The problem is to find which of 11 crystals that contain oxygen has a minimum direct gap of 5.12 eV, within 0.10 eV. The minimum direct gap is calculated with r2SCAN in VASP, for one candidate at a time.

We begin from the values of mean nearest-neighbour distance found in earlier calculations, which are given for each candidate in the table.

```
candidate    structure  mean nearest-neighbour distance (Å)
LuAlO3            Imma                                 1.95
Mg2ZnO3         P6_3mc                                 1.97
ScTaO4            Cmmm                                 2.00
TeH2O3              P1                                 1.25
Lu3Y3Ta2O14         C2                                 2.08
CsLiTa2O6       P4/mmm                                 2.17
Sr2HfGeO6        Fm-3m                                 2.09
ZrTi3O8           C222                                 1.95
ZrPb2O4         I4/mmm                                 2.17
SiO2          P4_32_12                                 1.61
CaZn2CdO4         P3m1                                 2.05
```

Earlier results for crystals that contain oxygen show that those with a larger mean nearest-neighbour distance mostly have a smaller minimum direct gap. This guides the choice of the next candidate.

1. The search starts at ScTaO4, whose calculated minimum direct gap is 3.07 eV.
2. This is too low, so a crystal with a smaller mean nearest-neighbour distance is taken next: SiO2, with a mean nearest-neighbour distance of 1.61 Å. It gives 6.34 eV.
3. Too high a value calls for a larger mean nearest-neighbour distance. The next candidate is LuAlO3, at 1.95 Å, and it yields 5.18 eV.

This crystal is therefore the one sought, and the search ends here.